# Searching crystals of 5 elements for a given minimum direct gap

Which of these 10 crystals of 5 elements has a minimum direct gap of 0.97 eV? We accept anything within 0.10 eV and check candidates one by one with RPBE calculations in GPAW 26.7.0. The geometry of each crystal comes from an earlier relaxation with PBEsol. We don't have to calculate the mean atomic mass. It is already known for all candidates:

| candidate | structure | mean atomic mass (u) |
|---|---|---|
| KNaTaNbO6 | R3 | 43.2 |
| BaCSNCl | P2_1/m | 46.2 |
| Mg4Hf2SiGeN8 | P1 | 41.7 |
| ScInSiSnO7 | P1 | 38.1 |
| KCaZrTaO6 | F-43m | 44.7 |
| ScInSiGeO7 | P1 | 33.9 |
| Al2In4Sb2AsP3 | Cm | 77.1 |
| KCaZrBiO6 | F-43m | 47.5 |
| ScAlGa4In2Se12 | P1 | 76.4 |
| BaSrTiSnO6 | F-43m | 48.8 |

Among crystals of 5 elements, earlier results show that a higher mean atomic mass mostly comes with a smaller minimum direct gap. This guides which candidate we try next.

We begin with KCaZrTaO6. The calculation gives 2.83 eV. Too high. ScAlGa4In2Se12, whose mean atomic mass is 76.4 u, is higher in mean atomic mass and gives 0.93 eV. That matches the target of 0.97 eV, and we can stop after two runs.